Finding the shear strain between [11-20] and [1-100] that gives SnS2 (CdI2 type) a chosen band gap

We want to find the shear strain between [11-20] and [1-100] at which SnS2 (CdI2 type) has a band gap of 0.73 eV, to within 0.01 eV. The calculations are done with vdW-DF-C09 in SIESTA 5.4.2. Keep in mind that calculations are possible at 0, +1.5, +3 and +4.5 % and at no other settings.

We begin with +4.5 %, which yields 0.66 eV. Because the opening run was made at an extreme setting and already gave a value that is too low, the search can only move in one direction. We continue with +3 %, which yields 0.73 eV. This lies within the tolerance around the target of 0.73 eV, so the search ends after two runs.